**In2ICl (Amm2): finding the biaxial strain in the (001) plane that gives a target volume per atom**

The aim was a volume per atom of 35.627 Å³ for In2ICl (Amm2), within 0.080 Å³, by varying the biaxial strain in the (001) plane. Calculations used rVV10 in Quantum ESPRESSO. Only 0, +1.2, +2.4 and +3.6 % are available as settings for the runs.

We started at 0 %. This gives 34.538 Å³. It is known that stretching a crystal usually gives it more volume. The result so far was too low, so the next setting was +2.4 %. This gave 35.673 Å³.

The search ends at +2.4 %, which gives 35.673 Å³. This took two runs. The exact value of 35.627 Å³ corresponds to about +2.30 %, interpolated between the runs.